The question for HfN (rock salt) is at which thickness of a film with (001) faces its work function reaches 2.456 eV, within 0.030 eV. We answer it with PBEsol calculations in Quantum ESPRESSO 7.5. We can run the calculations at 4.5, 6.7, 9 and 11.2 Å and at no other settings.

First up is 11.2 Å, giving 2.339 eV.

Run one was already at the end of the range, and the value was too low. That leaves one direction to go, so the next run used 6.7 Å. Result: 2.450 eV. The search ends here, since this is within the tolerance. Total: two runs.